The aim of this experiment is to find the biaxial strain in the (010) plane at which LaMnSi2 (Cmcm) has an in-plane stress of -3.37 GPa, with a tolerance of 0.30 GPa. The runs use MACE-MPA-0 in MACE. Calculations are available only at the following settings: -2, -1, +1 and +2 %.

At +1 %, the starting point, the calculation gives 1.43 GPa.

Because more stretching needs more tensile stress, a result that is too high tells us which side to search next. The protocol takes -2 % and obtains -3.34 GPa.

The result lies close enough to the target of -3.37 GPa, and the search stops after two runs.